### Determination of the strain along [001] under uniaxial stress at which Al3InAs4 (Cm) attains a prescribed uniaxial stress

It is asked at which strain along [001] under uniaxial stress the uniaxial stress of Al3InAs4 (Cm) reaches 1.99 GPa, within 0.20 GPa. The question is answered by calculations with PBEsol in GPAW 26.7.0. The settings open to calculation are restricted to -2, -1, +1 and +2 %.

The first run, at -1 %, gives -0.94 GPa. The value obtained so far is too low. Since more stretching needs more tensile stress, the next run is made at +1 %, which gives 0.95 GPa. If the last two runs are joined by a straight line, the target is reached at about +2.1 %. The nearest setting that can be used is +2 %, where the value is 1.89 GPa. This value lies within the tolerance of the target, so the search is concluded after three runs.